At what strain along [0001] under uniaxial stress does the maximum zone-centre phonon frequency without LO shift of Zn2SeS (R3m) come to 295.6 cm⁻¹, within 0.9 cm⁻¹? To answer this, we carried out PBEsol calculations with VASP. Only the settings -1.2, 0, +1.2 and +2.4 % are accessible in these calculations.

The search begins at 0 %, with a result of 300.9 cm⁻¹. This lies above the target. To learn in which direction the value changes, a second run was made at +1.2 %, giving 295.2 cm⁻¹. That result lies within the tolerance, so the search stops after two runs. If one interpolates between the runs, 295.6 cm⁻¹ is reached exactly at roughly +1.12 %.